This run series determines the biaxial strain in the (0001) plane at which the density of MoS2 (P6_3/mmc) reaches 4.97 g/cm³, within 0.02 g/cm³. Each run is a PET-MAD-S 1.6+D3(BJ) calculation in UPET. The available settings are limited to -4.5, -3, -1.5 and 0 %.

The search starts at -1.5 %. The result is 5.09 g/cm³.

The current value is too high. It is known that stretching a crystal usually lowers its density. The search therefore moves to 0 %, which gives 4.96 g/cm³.

The result is close enough to the target. The search finishes after two runs.

Interpolation gives about -0.12 % as the setting for exactly 4.97 g/cm³.